The mean nearest-neighbour distance of W4Se3S5 (P3m1) is to be brought to 2.4420 Å (tolerance 0.0004 Å) by varying the biaxial strain in the (0001) plane. Each run uses PBE+D3(BJ) in GPAW. Settings that can be run are limited to -1.5, -1, -0.5 and 0 %.

Starting at 0 %, the result is 2.4507 Å.

With the value too high, -1 % is taken next, since stretching a crystal usually moves its atoms apart. Obtained: 2.4445 Å.

From a linear estimate through the last two points, the target lies at about -1.40 %. The nearest setting available is -1.5 %, which gives 2.4417 Å.

That meets the target 2.4420 Å within tolerance. Search stopped after three runs.